# Finding the share of S replaced by Se that gives MoTeS (single layer) a desired formation energy

At which share of S replaced by Se does the formation energy of MoTeS (single layer) come to -0.5368 eV/atom, within a tolerance of 0.0080 eV/atom? To answer this, a series of PBEsol calculations was run in GPAW 26.7.0. Calculations are available only at 0, 33.3, 66.7 and 100 %, so the answer can be given only in terms of these settings.

At 66.7 %, the initial run produces -0.5225 eV/atom. This value is above the target, and to find out which way to proceed a second run is made at 33.3 %, which gives -0.5610 eV/atom. Since the target of -0.5368 eV/atom falls between the results at 33.3 % and 66.7 %, two adjacent settings, and neither is within the tolerance, the search concludes without a match. The nearer of the two is 66.7 %, which gave -0.5225 eV/atom, and a linear interpolation suggests that the target would be reached near 54 %.